### Finding the biaxial strain in the (001) plane that gives Sr2ZnN2 (I4/mmm) a chosen mean nearest-neighbour distance

This section finds the biaxial strain in the (001) plane at which Sr2ZnN2 (I4/mmm) has a mean nearest-neighbour distance of 2.1164 Å, within 0.0010 Å. The runs use PET-MAD-S 1.6 in UPET. The available runs are limited to -1, 0, +1 and +2 %.

The first setting is 0 %. It gives 2.1083 Å.

The result is too low, but one run cannot show which way to move. A second run at +1 % gives 2.1006 Å.

A straight line through the last two points crosses the target at about -1.1 %. The run at -1 %, the nearest setting, gives 2.1165 Å.

This lies close enough to the target of 2.1164 Å. The search stops after three runs.

For reference, the runs are listed below in the order in which they were made.

| strain (%) | mean nearest-neighbour distance (Å) |
|---|---|
| 0 | 2.1083 |
| 1 | 2.1006 |
| -1 | 2.1165 |